The question is which strain along [1-100] under uniaxial stress brings the volume per atom of MoC (WC type) to 10.065 Å³, within 0.010 Å³. Each run uses LDA in GPAW 26.7.0. The search is limited to runs at -2, -1, 0, +1 and +2 %.

Starting at −1 % gives 9.887 Å³. Because stretching a crystal usually gives it more volume, a value that is too low points to +1 %. That setting gives 10.007 Å³.

A straight line through the last two runs reaches the target at about +2.0 %. The nearest available setting, +2 %, gives 10.066 Å³. That meets the target of 10.065 Å³ within tolerance. The search stops here, after three runs.

Every run described, listed in order:

```json
[
  {"strain (%)": -1, "volume per atom (Å³)": 9.887},
  {"strain (%)": 1, "volume per atom (Å³)": 10.007},
  {"strain (%)": 2, "volume per atom (Å³)": 10.066}
]
```